We search 10 oxygen-doped crystals that contain nitrogen for a change in volume per atom of 1.213 %, within 0.060 %. Candidates are calculated one by one with r2SCAN in the unnamed plane-wave code. Each candidate's distance to the site's neighbours, taken from earlier calculations:

| candidate | crystal structure | defect | mean distance to neighbours (Å) |
|---|---|---|---|
| Ta6C2N | P312 | O-doped, cell of 27 atoms | 2.1960 |
| Ge3N4 | I-43d | O-doped, cell of 28 atoms | 1.9276 |
| MnCN2 | R-3m | O-doped, cell of 32 atoms | 1.2132 |
| Sc2GaIn2N5 | Cm | O-doped, cell of 30 atoms | 2.3333 |
| Hf3Ge3N8 | Imm2 | O-doped, cell of 28 atoms | 2.1435 |
| AlGa3In2N6 | P3m1 | O-doped, cell of 48 atoms | 2.0600 |
| HfTi4N5 | R-3m | O-doped, cell of 40 atoms | 2.2135 |
| Zr3C2N | P-31m | O-doped, cell of 36 atoms | 2.3874 |
| Y4TaN5 | I4 | O-doped, cell of 40 atoms | 2.4365 |
| Ga3AlN4 | P3m1 | O-doped, cell of 32 atoms | 2.0051 |

For oxygen-doped crystals that contain nitrogen, earlier results show that a larger distance to the site's neighbours mostly goes with a smaller change in volume per atom. This guides the choice.

Starting with O-doped AlGa3In2N6, we obtain 0.630 %.

This lies below the target. We move to a smaller distance to the site's neighbours and pick O-doped Ge3N4 (1.9276 Å). It gives 1.857 %.

Assuming a straight line through the last two results, the target lies at a distance to the site's neighbours of about 1.9971 Å. We pick O-doped Ga3AlN4, whose distance to the site's neighbours of 2.0051 Å is closest, and get 1.232 %.

This is the crystal we looked for.